Finding the share of Se replaced by S that gives CsYHgSe3 (Cmcm) a chosen band gap

For CsYHgSe3 (Cmcm), I searched for the share of Se replaced by S that gives a band gap of 1.948 eV within 0.030 eV, using calculations with vdW-DF-cx in SIESTA 5.4.2. Runs were possible only at 0, 16.7, 50, 83.3 and 100 %, so I had to choose from these values.

At 100 %, where I began, the value came out as 2.116 eV.

Since I had started at one end of the range and the result was too high, I could only move in one direction. I chose 50 % next, and it gave 1.735 eV.

A straight line through the last two runs reaches the target at about 78 %. The nearest setting I could use was 83.3 %, and it gave 1.956 eV.

The result is within the tolerance, which ended the search after three runs.